Task: find the pressure at which the lattice parameter c of Nb5Mn5Si6 (P31m) reaches 5.0489 Å, within 0.0030 Å. Each run calculates the lattice parameter c with PET-OMat-S in UPET. Only the settings 0, 2, 4 and 6 GPa are available for runs.

At 4 GPa, the first calculation gives 5.0286 Å.

It is known that pressure usually shortens the lattice parameters. As the value so far is too low, 2 GPa is chosen next and yields 5.0486 Å. That is close enough to 5.0489 Å, and no further runs are made.